# Setting the minimum direct gap of MgAl2O4 (Imma) by adjustment of the biaxial strain in the (010) plane

For MgAl2O4 (Imma), the aim is a minimum direct gap of 4.27 eV, within 0.02 eV, and the quantity to be varied is the biaxial strain in the (010) plane. The calculations were carried out at the PBE level in the unnamed plane-wave code. Calculations are, however, available only at -1.2, 0, +1.2 and +2.4 %, so the answer must be drawn from these settings alone.

At 0 %, the calculation yields 4.55 eV. This is too high, and a single run does not show in which direction to proceed, so a second run is made at +1.2 %. It gives 4.42 eV. A linear estimate from the last two points places the target near +2.6 %, so the next run is at +2.4 %, the closest setting available. It gives 4.27 eV. After three runs, the setting +2.4 % yields 4.27 eV, which satisfies the target of 4.27 eV.